**A screen of crystals of space group I-4m2 by transverse speed of sound**

Which of 16 crystals of space group I-4m2 has a transverse speed of sound of 3.412 km/s, within 0.070 km/s? The transverse speed of sound was calculated for one candidate at a time with PET-OMat-S in UPET 0.3.1. Earlier calculations provide the mean nearest-neighbour distance for every candidate, as given in the following table.

| candidate | mean nearest-neighbour distance (Å) |
|---|---|
| Al2InSb2As | 2.64 |
| AlB2Sb2P | 2.25 |
| GaIn2SbAs2 | 2.65 |
| Ge4Sn | 2.56 |
| Ga2BP3 | 2.21 |
| GaIn2Sb2As | 2.71 |
| Mg4CdO5 | 2.02 |
| In3Sb2P | 2.75 |
| In2BSb2As | 2.53 |
| Al2InAs2P | 2.48 |
| Al3GaIn4As8 | 2.54 |
| Zn2CdSeS2 | 2.43 |
| SrAlGa3 | 2.77 |
| Al3As2N | 2.23 |
| Al3Sb2As | 2.61 |
| FeCoNi2 | 2.49 |

In earlier results for crystals of space group I-4m2, crystals with a larger mean nearest-neighbour distance have mostly shown a lower transverse speed of sound. This observation is used to choose among the candidates.

Starting with Al2InSb2As, the result is 2.385 km/s. As the result falls short of the target, the search moves to a smaller mean nearest-neighbour distance. The next candidate, AlB2Sb2P (2.25 Å), yields 2.933 km/s. The next candidate is Mg4CdO5, selected for its smaller mean nearest-neighbour distance of 2.02 Å, since the previous value was too low. Its result is 3.379 km/s. Since the value is within the tolerance, this crystal is identified as the one sought, and no further candidates need to be examined.